Calculations with PBEsol in GPAW, made for one candidate at a time, are to find which of 14 crystals that contain hafnium has a band gap of 2.000 eV, within 0.100 eV. The crystal structures had been relaxed beforehand with PBE.

For all candidates, the mean atomic mass is known beforehand. It is listed below.

| candidate | mean atomic mass (u) |
|---|---|
| HfCdSb2 (P3m1) | 133.61 |
| HfSnO4 (P-4m2) | 60.20 |
| HfTi3O8 (Imm2) | 37.51 |
| Zr3HfSi8 (Amm2) | 56.40 |
| SrHf2PbO6 (P4/mmm) | 74.78 |
| Hf2Ga (I4/mcm) | 142.23 |
| HfNiRuSi2 (I-4m2) | 78.88 |
| ZrHfW2N4 (P-3m1) | 86.68 |
| Hf6CN5 (P-3m1) | 96.08 |
| Hf3TiO8 (Amm2) | 59.28 |
| Sr2ZrHfO6 (C2/m) | 54.09 |
| Zr2HfO6 (P-3m1) | 50.77 |
| Zr3HfC4 (C2/m) | 62.53 |
| HfNiO3 (R-3) | 57.04 |

Since earlier results for crystals that contain hafnium mostly pair a higher mean atomic mass with a smaller band gap, the candidates are chosen accordingly.

First, ZrHfW2N4 is calculated. Its band gap comes out as 0.000 eV. To raise the value, a crystal with a lower mean atomic mass is needed. HfTi3O8, with 37.51 u, gives 2.009 eV. This crystal is therefore the one sought, and the search ends.